## Finding the biaxial strain in the (0001) plane that gives Si2GeSn (P3m1) a target maximum zone-centre phonon frequency without LO shift

For Si2GeSn (P3m1), the biaxial strain in the (0001) plane is changed until the maximum zone-centre phonon frequency without LO shift comes to 373.40 cm⁻¹, within 0.80 cm⁻¹. Method: PBE. Program: GPAW. Runs are available only at -2, -1, 0, +1 and +2 %.

The search starts at 0 %. The result is 369.87 cm⁻¹. The value is below the target. With one run the direction is not known, so the second run is at -2 %. Result: 376.49 cm⁻¹. A straight line through the last two runs reaches the target at about -1.1 %. The nearest setting available is -1 %. It gives 373.08 cm⁻¹. That is close enough to 373.40 cm⁻¹. Search done after three runs.